Target: a Debye temperature of 331.76 K, within 4.00 K. Candidates: 11 crystals that contain molybdenum. Each is calculated in turn with EAM in LAMMPS 22 Jul 2025. Known mean atomic masses of the candidates:

```json
[
  {"candidate": "Ta2W2Mo", "structure": "I4mm", "mean atomic mass (u)": 165.11},
  {"candidate": "TiNiWMo", "structure": "F-43m", "mean atomic mass (u)": 96.59},
  {"candidate": "Ta3Mo5", "structure": "Pmmm", "mean atomic mass (u)": 127.82},
  {"candidate": "Ti3Mo", "structure": "Fm-3m", "mean atomic mass (u)": 59.89},
  {"candidate": "TaMo2", "structure": "P4/mmm", "mean atomic mass (u)": 124.28},
  {"candidate": "Ta3WMo2", "structure": "Amm2", "mean atomic mass (u)": 153.10},
  {"candidate": "Ta2Mo3", "structure": "R-3m", "mean atomic mass (u)": 129.95},
  {"candidate": "TiMo3", "structure": "Cmmm", "mean atomic mass (u)": 83.93},
  {"candidate": "TaPtMo2", "structure": "P4_2/mmc", "mean atomic mass (u)": 141.98},
  {"candidate": "Pt5Mo", "structure": "P-62m", "mean atomic mass (u)": 178.56},
  {"candidate": "TiMo6", "structure": "Fmmm", "mean atomic mass (u)": 89.08}
]
```

The choice of candidates relies on earlier results for crystals that contain molybdenum. There, the Debye temperature mostly falls as the mean atomic mass rises. Those with a higher mean atomic mass mostly have a lower Debye temperature.

1. Run 1: Ti3Mo. Result: 385.79 K.
2. The last result is too high. A crystal with a higher mean atomic mass is next. This is TiMo6, with a mean atomic mass of 89.08 u. It gives 444.87 K.
3. The step to TiMo6 went the wrong way. The mean atomic mass is therefore not the only factor. Since the value is too high, Ta3WMo2 follows. Its mean atomic mass of 153.10 u is higher. The calculation gives 326.38 K.
4. The last two results define a straight line. It reaches the target near a mean atomic mass of 150.19 u. TaPtMo2 is the nearest candidate left, at 141.98 u. It gives 335.34 K.

The tolerance is met. This crystal is the result of the search.